## Matching a target band gap within a set of crystals of space group P2

Which of 9 crystals of space group P2 has a band gap of 1.3 eV, within 0.1 eV? Candidates were calculated one after another with LDA in FLEUR. Each structure had been relaxed with PBEsol before the present calculations. Known values of the mean atomic mass for all candidates are given in the following table.

<table>
<tr><th>candidate</th><th>mean atomic mass (u)</th></tr>
<tr><td>AuPdSn6Bi2</td><td>143.36</td></tr>
<tr><td>Ti4TaSiGe6</td><td>69.69</td></tr>
<tr><td>LuScTa2O8</td><td>59.15</td></tr>
<tr><td>SiGeSnPbO8</td><td>46.22</td></tr>
<tr><td>AgAuSn6Bi2</td><td>143.51</td></tr>
<tr><td>WMoSi4</td><td>65.36</td></tr>
<tr><td>InCuW2O8</td><td>56.17</td></tr>
<tr><td>HfSiGePbO8</td><td>51.20</td></tr>
<tr><td>ZrHfTi2O8</td><td>41.12</td></tr>
</table>

Guided by earlier results for crystals of space group P2, candidates were chosen on the basis that a higher mean atomic mass mostly goes with a smaller band gap among them. The first candidate, ZrHfTi2O8, gives a band gap of 2.7 eV. With the value above the target, we turned to Ti4TaSiGe6, whose mean atomic mass is higher at 69.69 u, giving 0.0 eV. Following the linear estimate of about 55.93 u for the mean atomic mass, the next candidate was InCuW2O8 (56.17 u), which yields 0.6 eV. Being too low, the value calls for a lower mean atomic mass. For SiGeSnPbO8, with 46.22 u, the result is 0.9 eV. With the results in hand and the search rule applied, the wanted crystal is expected to have a mean atomic mass between 41.12 u and 46.22 u. Among the candidates not yet tried, none lies in that range, and the search therefore ends here. The closest value was found for SiGeSnPbO8, namely 0.9 eV.